The aim is to find the biaxial strain in the (0001) plane at which AlInAsP (R3m) has an in-plane stress of -2.35 GPa, within 0.20 GPa. The runs use GFN1-xTB in tblite. Runs can be made at -2, -1, +1 and +2 % only.

A first calculation at +2 % yields 2.21 GPa. The result so far was too high. Since more stretching needs more tensile stress, the next run used +1 %. It gave 1.14 GPa. A straight line through the last two runs reaches the target at about -2.3 %. The nearest available setting is -2 %. It gives -2.24 GPa. The target is reached at -2 %, with -2.24 GPa.